Among 11 crystals of space group Amm2, one with a Debye temperature of 656 K (tolerance 20 K) is sought. The Debye temperature is calculated candidate by candidate using PET-OMat-S in UPET 0.3.1. The candidates and their mean nearest-neighbour distance, taken from earlier calculations, are shown below.

| candidate | mean nearest-neighbour distance (Å) |
|---|---|
| ZrNbIr2 | 2.666 |
| Mg5Ag3 | 2.855 |
| Pd4Pt2Ge3 | 2.536 |
| In2NiCu2Ag3 | 2.736 |
| Mn3FeCo4B4 | 2.124 |
| Ba2AlSb | 3.247 |
| Fe8Te6SeS | 2.418 |
| Al2In2SbP3 | 2.489 |
| ScNbSi2 | 2.662 |
| B4PN3 | 1.631 |
| Ta2Cr3CN4 | 2.096 |

Candidates are picked using a trend seen in earlier results for crystals of space group Amm2, where a larger mean nearest-neighbour distance mostly goes with a lower Debye temperature. Starting with Ta2Cr3CN4, the result is 682 K. The result exceeds the target, so a crystal with a larger mean nearest-neighbour distance is needed. Mn3FeCo4B4, with 2.124 Å, gives 642 K. The search is complete after two runs, as this is the crystal sought.